Among 12 crystals of space group P2_1/c, we look for one with a band gap of 4.4 eV, within 0.1 eV. The band gap is calculated for one candidate at a time with rVV10 in the unnamed code. Each candidate comes with a known mean atomic mass, as listed here.

| candidate | mean atomic mass (u) |
|---|---|
| PdSeS | 72 |
| GeSnS3 | 58 |
| H10C14SNO | 9 |
| C5F4 | 15 |
| H4CN2O | 8 |
| C5Br4 | 42 |
| H3CCl | 10 |
| C5Cl4 | 22 |
| ZnH10C10N2Cl4 | 14 |
| H4CSN2 | 10 |
| ZnH10C10I4N2 | 27 |
| SiHCl2 | 25 |

For crystals of space group P2_1/c, earlier results suggest a useful rule: where the mean atomic mass is higher, the band gap is mostly smaller. This helps decide which candidate to try.

1. Starting with PdSeS, we find a band gap of 0.0 eV.
2. The last result lies below the target, which calls for a lower mean atomic mass. The candidate C5F4, at 15 u, yields 2.9 eV.
3. To bring the value up toward the target, we take H4CN2O, with a lower mean atomic mass of 8 u. Its result is 4.4 eV.

The target of 4.4 eV has now been reached closely enough, and this crystal ends the search after three runs.